This entry finds the share of O replaced by S at which the mean nearest-neighbour distance of ZrHfN2O (Cm) reaches 2.116 Å, within 0.005 Å. Calculations with PBEsol in VASP supply each value. Only the settings 0, 33.3, 66.7 and 100 % are available for this search.

The first run, at 66.7 %, gives 2.174 Å.
That exceeds the target. To learn which way to go, a second run at 100 % follows and returns 2.211 Å.
The last two runs, joined by a straight line, point to about 15 %. The search takes 0 %, the nearest available, and obtains 2.118 Å.
The value falls within the tolerance of the target, which ends the search.

For reference, the table lists each run in the order in which it was performed.

```
share replaced (%),mean nearest-neighbour distance (Å)
66.7,2.174
100,2.211
0,2.118
```